Among 8 crystals of space group P4_2/mnm, one with a minimum direct gap of 2.78 eV, within 0.20 eV, was sought. Candidates were calculated one after another with HSEsol in VASP 6.6.1. The calculations used structures relaxed beforehand with PBEsol. Known values of the mean atomic mass for the candidates were as follows.

```
candidate  mean atomic mass (u)
MgAs2O6                    30.0
MgP2O6                     20.2
MgSb2O6                    40.4
TiO2                       26.6
SnO2                       50.2
GeO2                       34.9
SiO2                       20.0
BeO                        12.5
```

For crystals of space group P4_2/mnm, earlier results indicated that the minimum direct gap was mostly smaller when the mean atomic mass was higher. Candidates were picked on that basis. The first calculation, for TiO2, returned 3.28 eV. The result lay above the target. The next candidate, GeO2, had a higher mean atomic mass (34.9 u) and gave 3.50 eV. GeO2 did not follow the rule of thumb: its result moved away from the target. Factors besides the mean atomic mass played a part, and further candidates were calculated. Since the value exceeded the target, MgSb2O6 was chosen for its higher mean atomic mass of 40.4 u. Its result was 2.89 eV. This was the crystal sought, and the search for 2.78 eV ended after three runs.